Target: a maximum zone-centre phonon frequency without LO shift of 213 cm⁻¹ ± 7 cm⁻¹, among 12 crystals of space group P3m1 that contain selenium. Each maximum zone-centre phonon frequency without LO shift is calculated individually with PBE+D3 in SIESTA. The candidates and their known mean atomic masses are listed here.

```
candidate   mean atomic mass (u)
HgPbSe2                    141.4
Zn5CdSeS5                   56.5
HgCdSe2                    117.7
Ga4Se3S                     68.5
MgZn3Se2S2                  55.3
In4Se3S                     91.0
In4TeSeS2                   91.2
MgHgSe2                     95.7
InAuTeSe                   129.6
ZnHgSe2                    106.0
Ga4TeSeS2                   68.7
Zn2TeSe                     84.3
```

The choice of candidate follows a trend seen in earlier results for crystals of space group P3m1 that contain selenium: a higher mean atomic mass mostly comes with a lower maximum zone-centre phonon frequency without LO shift.

First, ZnHgSe2 is calculated, giving a maximum zone-centre phonon frequency without LO shift of 228 cm⁻¹.

That is too high, so a crystal with a higher mean atomic mass comes next: InAuTeSe, with a mean atomic mass of 129.6 u. It gives 213 cm⁻¹.

This crystal matches the target of 213 cm⁻¹, and the search ends after two runs.